Calculations with PBE+D3(BJ) in VASP 6.6.1 are used to find the strain along [110] under uniaxial stress at which Sr2CuI2O2 (I4/mmm) has a volume per atom of 22.549 Å³, within 0.010 Å³. Runs are possible only at the following settings: -2.4, -1.6, -0.8 and 0 %.

The search is started at -1.6 %, where 22.596 Å³ is obtained. The value obtained so far is too high. Since stretching a crystal usually gives it more volume, -2.4 % was run next, and 22.544 Å³ was obtained.

The tolerance is met, and the search is concluded after two runs. For exactly 22.549 Å³, interpolation between the runs indicates a setting of about -2.323 %.